The band gap of PtSnSeS3 (P3m1) as a function of biaxial strain in the (0001) plane

The question here: at what biaxial strain in the (0001) plane does the band gap of PtSnSeS3 (P3m1) reach 0.565 eV, within 0.009 eV? We answer it with PBE+D3(BJ) calculations in VASP 6.6.1. Calculations can be done at -0.8, 0, +0.8 and +1.6 % and at no other settings.

Starting at +0.8 %, we obtain 0.507 eV. This lies below the target. To see which way the value moves, we run at +1.6 % as well and get 0.451 eV. Going by a straight line through the two latest runs, the target sits at about -0.03 %. We run at 0 % and obtain 0.571 eV. That meets the target, so we stop after three runs.